## Tuning the density of AlGaBiAs (R3m) by biaxial strain in the (11-20) plane

The question is which biaxial strain in the (11-20) plane brings the density of AlGaBiAs (R3m) to 5.48 g/cm³, with a tolerance of 0.01 g/cm³. It is answered with PBE calculations in VASP. No runs can be made at settings other than -0.5, 0, +0.5 and +1 %.

A first run at 0 % yields 5.55 g/cm³. The last result is too high. Given that stretching a crystal usually lowers its density, the search moves to +1 %. This setting yields 5.48 g/cm³. This is within the tolerance, and the search ends here.